Goal: find, among 11 crystals of space group R-3m, a crystal whose Fermi velocity is 3.01 ×10⁵ m/s give or take 0.30 ×10⁵ m/s. Method: LDA, code: unnamed code, one crystal per run.

For every candidate we already know the mean atomic mass. It is listed below.

```
candidate	mean atomic mass (u)
AlAu	112.0
Au2BrCl	127.3
MgTi	36.1
TiCu	55.7
GaBi	139.4
TiGe	60.2
CoPt	127.0
TiAl	37.4
AuPt	196.0
CdPbTe2	143.7
MnNiS2	44.4
```

Among crystals of space group R-3m, a higher mean atomic mass mostly goes with a higher Fermi velocity, according to earlier results. This tells us where to look first.

We start with GaBi, which gives 11.84 ×10⁵ m/s.

To bring the value down we choose a lower mean atomic mass: MgTi has 36.1 u and gives 2.96 ×10⁵ m/s.

This is close enough to the target of 3.01 ×10⁵ m/s, and the search ends with this crystal after two runs.